This search looks for the biaxial strain in the (110) plane at which the minimum direct gap of ZrSO (P4/nmm) comes to 1.843 eV, within 0.008 eV, using GLLB-SC in GPAW. All calculations use structures relaxed beforehand with r2SCAN. We can run calculations only at -3.6, -2.4, -1.2 and 0 %.

The search begins at -3.6 %, with a result of 1.687 eV. An extreme setting gives the first value, and that value is too low. The search therefore continues on the one remaining side with -1.2 %, which returns 1.776 eV. From a linear estimate on the last two points, the target lies at about +0.6 %. The run at the nearest setting, 0 %, gives 1.840 eV. The result matches the target of 1.843 eV within the tolerance, and the search stops after three runs.

For reference, the following table lists the runs described above in chronological order.

| strain (%) | minimum direct gap (eV) |
|---|---|
| -3.6 | 1.687 |
| -1.2 | 1.776 |
| 0 | 1.840 |